Task: find the strain along a shortest lattice vector under uniaxial stress at which the mean nearest-neighbour distance of CoBr2 (single layer) reaches 2.5248 Å, within 0.0006 Å. We answer this with PBEsol calculations in GPAW 26.7.0. The available settings are 0, +0.8, +1.6 and +2.4 %. No other values can be used.

Run 1 is at 0 %. We get 2.5327 Å. Our first run took an end setting. The value came out too high. So we can only move in one direction. We try +0.8 % and get 2.5291 Å. A straight line through the last two points crosses the target near +1.76 %. The closest setting we can run is +1.6 %. It gives 2.5250 Å. This is close enough to 2.5248 Å. We stop after three runs.

For reference, the table below lists the runs in the order in which they were carried out.

| strain (%) | mean nearest-neighbour distance (Å) |
|---|---|
| 0 | 2.5327 |
| 0.8 | 2.5291 |
| 1.6 | 2.5250 |